## Finding a crystal with a chosen shear modulus among crystals of space group R3m

The target is a shear modulus of 103.8 GPa, within 4.0 GPa, among 9 crystals of space group R3m. Calculations with MACE-MPA-0 in MACE 0.3.16 were done for one candidate at a time.

Earlier calculations give the mean nearest-neighbour distance for every candidate, as shown in the following table.

\begin{tabular}{lr}
\hline
candidate & mean nearest-neighbour distance (Å) \\
\hline
TiMoCN & 2.123 \\
SiGe6Sn3 & 2.530 \\
YNbNi2Sn2 & 2.572 \\
Al3Ga2AsP4 & 2.385 \\
HfTaAl4C5 & 2.058 \\
GdTlTeSe & 3.106 \\
Mg4CdTeS4 & 2.515 \\
ZrHf2Cr2N5 & 2.174 \\
CaZrPI & 2.782 \\
\hline
\end{tabular}

Earlier results for crystals of space group R3m show that those with a larger mean nearest-neighbour distance mostly have a lower shear modulus, and this was used to guide the choice of candidates.

1. For the first candidate, GdTlTeSe, the shear modulus is 17.9 GPa.
2. As this is too low, a crystal with a smaller mean nearest-neighbour distance was needed, and Al3Ga2AsP4, at 2.385 Å, gives 41.6 GPa.
3. The result falls short of the target, so HfTaAl4C5 was chosen for its smaller mean nearest-neighbour distance (2.058 Å). It gives 117.3 GPa.
4. A linear estimate based on the last two results suggests a mean nearest-neighbour distance of about 2.116 Å. Of the remaining crystals, TiMoCN (2.123 Å) lies nearest to this, and its result is 102.2 GPa.

This lies close enough to the target of 103.8 GPa, so the search ended with this crystal after four runs.